## Selection from crystals of space group I-4m2 on the basis of minimum optical phonon frequency

Which of 9 crystals of space group I-4m2 has a minimum optical phonon frequency of 42.6 cm⁻¹, within 1.0 cm⁻¹? Candidates are calculated one by one, using r2SCAN in GPAW.

Earlier calculations give the following values of mean nearest-neighbour distance for the candidates.

| candidate | mean nearest-neighbour distance (Å) |
|---|---|
| B3AsP2 | 1.988 |
| ZnCd2Te3 | 2.747 |
| Zn3Te2Se | 2.558 |
| Ga3Sb2As | 2.571 |
| ZnCd2SeS2 | 2.469 |
| Hg3Se2S | 2.635 |
| Zn3Se2S | 2.393 |
| AlIn2As3 | 2.555 |
| Cd3Se2S | 2.602 |

Earlier results for crystals of space group I-4m2 show that those with a larger mean nearest-neighbour distance mostly have a lower minimum optical phonon frequency. This guides the choice of candidates. The first candidate is Zn3Se2S, with a minimum optical phonon frequency of 67.9 cm⁻¹. The value exceeds the target. We therefore moved to ZnCd2SeS2, whose mean nearest-neighbour distance is larger at 2.469 Å, and obtained 42.0 cm⁻¹. That matches the target of 42.6 cm⁻¹, so this is the crystal being looked for.